### Targeting a specified Fermi velocity in YCd3 (Fm-3m) through control of pressure

At what pressure does YCd3 (Fm-3m) attain a Fermi velocity of 8.26 ×10⁵ m/s, to within 0.01 ×10⁵ m/s? Calculations with PBEsol in FLEUR are used to answer this. All structures were first relaxed using r2SCAN, and the present calculations were performed on these relaxed structures. Calculations are available only at the following settings: 0, 1, 2, 3 and 4 GPa.

The first run, at 4 GPa, gives 8.43 ×10⁵ m/s.

The first run lay at the limit of the available settings, and its value is too high. Of the settings left, 2 GPa is taken next. The result is 8.33 ×10⁵ m/s.

A linear estimate from the two latest runs gives approximately 0.6 GPa. The nearest available setting is 1 GPa, where the result is 8.27 ×10⁵ m/s.

The target of 8.26 ×10⁵ m/s is thereby met within the tolerance, and the search stops here.